**Search among crystals that contain lead for a given shear modulus**

Search among 11 crystals that contain lead for a shear modulus of 17.8 GPa, within 0.8 GPa. Each candidate is calculated separately with PET-OMAD-S, using UPET. Earlier calculations give the mean nearest-neighbour distance for each candidate, as listed below.

| candidate | structure | mean nearest-neighbour distance (Å) |
|---|---|---|
| Si3Ge4Pb | Pmm2 | 2.4359 |
| SnPbSe2 | R-3m | 2.9978 |
| HgRhPb4 | I422 | 2.9832 |
| GePbTeSe | R3m | 2.9181 |
| Ge9Pb | Cm | 2.4809 |
| MgPb2SeS2 | P3m1 | 2.8044 |
| Ge6SnPb5 | P-4m2 | 2.7185 |
| LiPb | CsCl type | 3.0388 |
| AlPb3 | Cu3Au type | 3.3921 |
| Si6GeSn2PbC6 | Pm | 2.0071 |
| Ge2Pb5C3 | R3m | 2.4514 |

In earlier results for crystals that contain lead, the mean nearest-neighbour distance and the shear modulus mostly move in opposite directions: a larger mean nearest-neighbour distance, a lower shear modulus. This trend guides the search among the candidates.

1. Ge6SnPb5 is calculated first and gives 14.2 GPa.
2. Too low. Next is a crystal with a smaller mean nearest-neighbour distance, namely Ge2Pb5C3 (2.4514 Å), which gives 17.5 GPa.

This crystal meets the target 17.8 GPa within the tolerance, so it is the one sought. The search ends after two runs.